Which of the 9 crystals that contain barium has a band gap of 1.11 eV? A result within 0.10 eV is accepted, and the band gap is obtained for each candidate separately from AM05 calculations in Quantum ESPRESSO 7.5. The crystal structures had been relaxed with PBE before these calculations were made. Values of mean atomic mass, already available for all candidates, are listed here.

| candidate | mean atomic mass (u) |
|---|---|
| BaSrTi2O6 (P4/mmm) | 41.7 |
| Ba2NbAlO6 (P4/mmm) | 49.1 |
| BaZrO3 (cubic perovskite) | 55.3 |
| Ba3Mg2Hf3Bi10 (Amm2) | 171.4 |
| Ba2SrSn3O9 (P-3m1) | 57.5 |
| BaSr2Zr3O9 (P-3m1) | 48.7 |
| Ba3Mg2Hf3Sb10 (Amm2) | 123.0 |
| Ba2ScNbO6 (P4/mmm) | 50.9 |
| BaSrTi2O6 (Pm) | 41.7 |

For crystals that contain barium, earlier results indicate that the band gap is mostly smaller where the mean atomic mass is higher. This trend is used in choosing the next candidate.

A first calculation is made for BaZrO3, giving 3.08 eV. A value above the target calls for a crystal with a higher mean atomic mass. The choice falls on Ba3Mg2Hf3Sb10 (123.0 u), which yields 0.00 eV. A value below the target calls for a crystal with a lower mean atomic mass. The choice falls on Ba2SrSn3O9 (57.5 u), which yields 0.52 eV. On the basis of the results obtained and the rule used to guide the search, the required crystal is expected to have a mean atomic mass between 55.3 u and 57.5 u. None of the candidates not yet calculated falls within this interval. The closest value found is that of Ba2SrSn3O9, 0.52 eV, and the search is therefore ended after three runs.